In this section I look among 15 crystals that contain silicon for one whose band gap is 6.647 eV, to within 0.200 eV. Each candidate was calculated in turn with G0W0@PBE, using VASP. I did not relax the structures with the method used for the properties but beforehand, with r2SCAN.

The following table shows the mean atomic mass for each candidate, known in advance.

```
candidate,mean atomic mass (u)
Si7Sn (I-42m),39.4
Y2SiGeO7 (Cm),35.5
SiGe (wurtzite),50.4
MgSiN2 (P3m1),20.1
RuSi (zinc blende),64.6
OsSi (P2_13),109.2
Si2Sn (Imm2),58.3
Si5Ge (P2_1/m),35.5
HfSi2SnO8 (Immm),40.1
CrSi2 (P6_422),36.1
Si2GeSnO8 (C2),31.3
SiC (Cm),20.0
Si3Sn (C2/m),50.7
Si3GeO8 (P2/m),23.7
SiGe2 (P3m1),57.8
```

In earlier results for crystals that contain silicon, the mean atomic mass and the band gap have mostly moved in opposite directions, a higher mean atomic mass going with a smaller band gap. I follow this trend in picking the next candidate.

The first candidate is Si2GeSnO8, with a band gap of 6.275 eV.

Too low. The next choice is therefore Si3GeO8, with a lower mean atomic mass of 23.7 u. Its result is 6.724 eV.

I stop here, since this crystal meets the target of 6.647 eV.